I tried to identify which of 14 crystals that contain germanium has a shear modulus matching 245 GPa within 8 GPa. For this I ran GFN1-xTB calculations in tblite, one candidate at a time. I started from earlier calculations of the mean nearest-neighbour distance, which I collected for all candidates in this table:

| candidate | mean nearest-neighbour distance (Å) |
|---|---|
| GeSnC14 (P-42m) | 1.6563 |
| GeSnC14 (Amm2) | 1.6228 |
| Si8GeSn2Pb (Cm) | 2.4569 |
| Ge9Sn (Imm2) | 2.4986 |
| Si2GeSn (Fmm2) | 2.4584 |
| Si6Ge5Sn (P31m) | 2.4551 |
| Si4Ge5Sn (R3m) | 2.4674 |
| Si7GeSn2 (Imm2) | 2.4526 |
| Si3GeSn4 (Cm) | 2.4899 |
| Ge15Pb (P3m1) | 2.5210 |
| Si8GeSn6C (Amm2) | 2.3352 |
| Ge3Sn (P-6m2) | 2.4993 |
| Si4GeSn (I-4m2) | 2.4468 |
| Si3Ge5Sn2C10 (C2) | 1.9610 |

Since earlier results for crystals that contain germanium show that a larger mean nearest-neighbour distance mostly means a lower shear modulus, I used the mean nearest-neighbour distance to decide where to look next.

1. The search started with Si3Ge5Sn2C10, whose shear modulus turned out to be 107 GPa.
2. This was too low, so I chose a crystal with a smaller mean nearest-neighbour distance next: GeSnC14 (Amm2), whose mean nearest-neighbour distance is 1.6228 Å. It gave 249 GPa.

So this is the crystal I was searching for, and I stopped at this point.